Which pressure brings the minimum direct gap of KScHf2O6 (Amm2) to 3.718 eV, give or take 0.005 eV? Runs with AM05 in SIESTA settle it. All geometries had first been relaxed with r2SCAN, a different method from the one used here. The available runs cover 0, 2.5, 5 and 10 GPa and nothing in between.

We start at 0 GPa and obtain 3.612 eV. The search began at one boundary of the settings, where the value proved too low. Moving to the only side left, it tries 2.5 GPa and finds 3.638 eV. A straight line through the last two runs reaches the target at about 10.2 GPa. The nearest available setting is 10 GPa, which gives 3.720 eV. This result falls inside the tolerance, and the search stops here.

The table below lists every run described above, in the order in which it was made.

\begin{tabular}{lr}
\hline
pressure (GPa) & minimum direct gap (eV) \\
\hline
0 & 3.612 \\
2.5 & 3.638 \\
10 & 3.720 \\
\hline
\end{tabular}